The aim is the biaxial strain in the (10-10) plane at which Cs2CdSe2O6 (R-3m) has a strain normal to the plane of 0.6 %, within 0.1 %. Runs with LDA in VASP 6.6.1 are used to find it. Runs are available only at -1.5, -0.75, +0.75 and +1.5 %.

The run at +0.75 % comes first and gives −0.6 %. So far the value was too low. The next setting, −1.5 %, lies on the side indicated by the fact that a crystal that is stretched in a plane usually gets thinner across it. Its result was 1.2 %. A linear estimate from the last two results puts the target near −0.75 %. The closest setting is −0.75 %, which gives 0.6 %. This lies within the tolerance of the target, so the search ends.